The target is a volume per atom of 10.65 Å³ for CaCu2O4 (I4_1/a), within 0.04 Å³, and the setting to find is the biaxial strain in the (001) plane. The runs used PBEsol in VASP 6.6.1. Runs are possible only at -4.5, -3, -1.5 and 0 %.

The first run, at 0 %, gives 10.89 Å³. The value so far is too high. Since stretching a crystal usually gives it more volume, the next run was −1.5 %, which gave 10.65 Å³. That is within the tolerance of the target, so the search ends here.